Search for a target mean nearest-neighbour distance among crystals that contain gallium

Calculations with r2SCAN+D3(BJ) in VASP 6.6.1, carried out for one candidate at a time, are used to find which of 14 crystals that contain gallium has a mean nearest-neighbour distance of 2.599 Å within 0.050 Å.

The mean atomic mass of each candidate is already known and is listed below.

| candidate | structure | mean atomic mass (u) |
|---|---|---|
| Ga6InSb7 | Imm2 | 99 |
| GaB5P3N3 | Amm2 | 22 |
| GaIn3Te4 | P3m1 | 116 |
| GaB2N3 | R32 | 22 |
| GaTe | C2/m | 99 |
| Ga2B2PN3 | P3m1 | 29 |
| GaB3N4 | C2/m | 20 |
| Ga2CdAs2 | Cmmm | 80 |
| ZnGa2S4 | R3m | 48 |
| Ga2CdBi2 | Cmmm | 134 |
| AlGaPN | Pmm2 | 35 |
| GaSb3Te2Se4 | Cm | 101 |
| AlGaIn2N4 | P-42m | 48 |
| Ga3In5Se8 | P3m1 | 88 |

The choice of candidates rests on a trend seen in earlier results for crystals that contain gallium, where a higher mean atomic mass mostly comes with a larger mean nearest-neighbour distance.

Calculated first, Ga2CdBi2 has a mean nearest-neighbour distance of 2.856 Å.

Since the result is too high, GaIn3Te4 is chosen next for its lower mean atomic mass (116 u). Its calculation yields 2.749 Å.

The last two results, taken on a straight line, point to a mean atomic mass of about 91 u. The closest remaining crystal, Ga3In5Se8 with 88 u, gives 2.578 Å.

This crystal is therefore the one sought, and the search ends.